Which thickness of a film with (010) faces gives KSeCN (Pbcm) the wanted band gap

The goal is the thickness of a film with (010) faces at which KSeCN (Pbcm) has a band gap of 3.605 eV, to within 0.006 eV. Runs use PBEsol in VASP 6.6.1. Only the settings 6.7, 10, 13.4 and 16.7 Å are available for runs.

Starting at 13.4 Å, the result is 3.622 eV.

The value is too high. With a single point the direction is unclear, so we try 16.7 Å, which gives 3.607 eV.

This matches the target of 3.605 eV within tolerance. The search stops after two runs.